A search of films that contain lithium for a given density of states near the Fermi level

Given 9 films that contain lithium, we look for one whose density of states near the Fermi level equals 0.095 states/eV per atom within 0.020 states/eV per atom, calculating candidates one by one with AM05 in SIESTA 5.4.2.

For each candidate, the mean nearest-neighbour distance from earlier calculations is:

```
candidate       crystal structure                     film  mean nearest-neighbour distance (Å)
Li2Mn(0001)                     –  15 Å, Mn at the surface                                 2.88
Li3In2(10-11)                R-3m                    3.9 Å                                 2.92
Li2Mg(0001)                     –  15 Å, Mg at the surface                                 3.05
RbLi4La(11-20)             P6/mmm                    7.8 Å                                 3.20
LiAu2Hg(0001)                   –   7 Å, Au at the surface                                 2.78
LiSc(110)                  P4/mmm                   12.5 Å                                 2.95
Li2Ag(0001)                     –  15 Å, Ag at the surface                                 2.82
LiVO2(11-20)                 R-3m                    5.5 Å                                 1.89
LiBi(110)                  P4/mmm                    4.7 Å                                 2.93
```

In earlier results for films that contain lithium, crystals with a larger mean nearest-neighbour distance mostly have a higher density of states near the Fermi level. This rule, which applies to films that contain lithium, directs the search. Start with Li2Ag(0001). The result is 0.376 states/eV per atom. The result exceeds the target. We therefore choose LiAu2Hg(0001), whose mean nearest-neighbour distance is smaller (2.78 Å), and obtain 0.347 states/eV per atom. The value exceeds the target, so the choice moves to a smaller mean nearest-neighbour distance. LiVO2(11-20) (1.89 Å) gives 0.098 states/eV per atom. This crystal is the one sought, and the search ends.